## Target minimum direct gap for KNbO3 (R3m): a search over pressure

I search for the pressure that brings the minimum direct gap of KNbO3 (R3m) to 3.249 eV ± 0.010 eV, calculating with r2SCAN+rVV10 in VASP 6.6.1. I can run calculations only at the following settings: 0, 2, 4 and 6 GPa.

At 0 GPa, the result is 3.528 eV. My first run used the setting at one end of the range, and its result came out too high. That leaves only settings on one side, so I ran 2 GPa next, which gives 3.418 eV. A linear estimate from the two latest runs gives about 5.1 GPa. The closest setting I can use is 6 GPa. It gives 3.246 eV. That is within the tolerance, so the search ends here.